Calculations with LDA in Quantum ESPRESSO were used to locate the thickness of a film with (11-20) faces at which the ionisation energy of GaAlP2 (P3m1) came to 5.78 eV, within 0.01 eV. Only the settings 5.7, 7.6, 9.6 and 11.5 Å were available for the calculations.

We started at 5.7 Å and obtained 5.89 eV.

With the first result too high at an end of the available range, all remaining candidates lay on a single side. 7.6 Å was tried next and gave 5.86 eV.

Since the last change was in the correct direction but too small, we continued to 9.6 Å and obtained 5.78 eV.

This result, 5.78 eV at 9.6 Å, satisfied the target of 5.78 eV, and the search ended after three runs.